Among 8 films with (11-20) faces that contain antimony, the task is to find a crystal whose electron affinity is 3.80 eV to within 0.02 eV. The electron affinity is calculated with LDA, in SIESTA 5.4.2, candidate by candidate.

For each candidate, the mean nearest-neighbour distance from earlier calculations is as follows.

| candidate | crystal structure | film | mean nearest-neighbour distance (Å) |
|---|---|---|---|
| ZnSnSb2(11-20) | R3m | 4.4 Å | 2.660 |
| VGe2Sb(11-20) | R3m | 3.6 Å | 2.408 |
| GaInSb2(11-20) | P3m1 | 4.4 Å | 2.639 |
| CaZn2Sb2(11-20) | P-3m1 | 4.4 Å | 2.709 |
| GaInBiSb(11-20) | R3m | 9.1 Å | 2.718 |
| Al2Ga4Sb3As3(11-20) | – | 8 Å, Sb at the surface | 2.467 |
| InSb(11-20) | wurtzite | 9.2 Å | 2.790 |
| ZnSiSb2(11-20) | P3m1 | 4.3 Å | 2.511 |

For films with (11-20) faces that contain antimony, earlier data link a larger mean nearest-neighbour distance to a smaller electron affinity in most cases, and this steers the selection.

Starting with ZnSnSb2(11-20), the calculated electron affinity is 4.39 eV. The last result is too high, so a crystal with a larger mean nearest-neighbour distance comes next: InSb(11-20), at 2.790 Å. It gives 3.79 eV. Close enough to 3.80 eV, so this crystal is the one looked for.